We search 9 point defects in crystals that contain tungsten for a defect formation energy of 3.9 eV, within 0.2 eV, calculating one candidate at a time with PBE+D3(BJ) in GPAW 26.7.0.

The candidates and their outward shifts of the neighbours, as found in earlier calculations, are these:

\begin{tabular}{lrrr}
\hline
candidate & crystal structure & defect & mean outward shift of neighbours (Å) \\
\hline
W2Mo2Se3S5 & P3m1 & Mo vacancy (site 1 of 2), cell of 35 atoms & 0.070 \\
WMoSe3S & P3m1 & W-on-Mo antisite, cell of 24 atoms & 0.001 \\
WMoSe2S2 & P3m1 & Se-on-W antisite (next to 6 S), cell of 36 atoms & 0.119 \\
NbWS4 & P-6m2 & W-on-Nb antisite, cell of 24 atoms & -0.035 \\
Zr2WMoS8 & P3m1 & S vacancy (site 4 of 8), cell of 35 atoms & 0.032 \\
WMoTeS3 & P3m1 & S vacancy (site 1 of 3), cell of 23 atoms & -0.010 \\
W2SeS3 & P3m1 & S vacancy (site 1 of 3), cell of 23 atoms & -0.043 \\
NbW3Se3S5 & Cm & W vacancy (next to 5 S and 1 Se), cell of 23 atoms & 0.019 \\
WMo3Te2Se6 & P3m1 & Te vacancy (site 2 of 2), cell of 35 atoms & -0.053 \\
\hline
\end{tabular}

The choice of candidate follows a pattern seen earlier for point defects in crystals that contain tungsten. Where the outward shift of the neighbours is larger, the defect formation energy is mostly higher as well.

1. Starting with the W-on-Mo antisite in WMoSe3S, we obtain a defect formation energy of 0.2 eV.
2. To raise the result, we choose the Mo vacancy in W2Mo2Se3S5, whose outward shift of the neighbours of 0.070 Å is larger. The calculation gives 6.8 eV.
3. A straight line through the last two results puts the target at an outward shift of the neighbours of about 0.040 Å. Of the remaining candidates, the S vacancy in Zr2WMoS8 comes nearest, with 0.032 Å, and it gives 4.0 eV.

Its value matches the target of 3.9 eV within the tolerance, so this is the crystal the search looked for.